# Looking through crystals that contain silicon for the right Debye temperature

Which of these 11 crystals that contain silicon has a Debye temperature of 270.72 K, within 10.00 K? I calculated the Debye temperature one candidate at a time with PET-OMAD-S in UPET 0.3.1. Here is the known mean atomic mass for every candidate:

```
candidate      structure  mean atomic mass (u)
Si7Ge3              Imm2                 41.45
Ba2Si               Pnma                100.92
ZnSiN2              P3m1                 30.37
Ba3Al3Si2GeH3         R3                 52.06
Ta3SiC2         P6_3/mmc                 99.16
Si14GePb           P-42m                 42.06
HfSiGe4N8            R3m                 43.51
Si2Ge3SnN8            Pm                 36.06
SiGe                P3m1                 50.36
YCo2Si2           I4/mmm                 52.59
Mo4SiGe7              Pm                 76.69
```

Among crystals that contain silicon, a higher mean atomic mass has mostly gone with a lower Debye temperature in earlier results, so the search uses that as a guide.

The first run is for Mo4SiGe7: 480.30 K. The result is above the target, so the next candidate should have a higher mean atomic mass. Ba2Si has 100.92 u and comes out at 170.56 K. A linear estimate from the two most recent results suggests a mean atomic mass of approximately 93.08 u. The nearest remaining candidate is Ta3SiC2, with 99.16 u, which yields 412.68 K. Nothing found after three runs. The goal was 270.72 K, and the results point to a mean atomic mass somewhere between 99.16 u and 100.92 u. No candidate left to try sits in that range. The nearest value came from Ba2Si, with 170.56 K.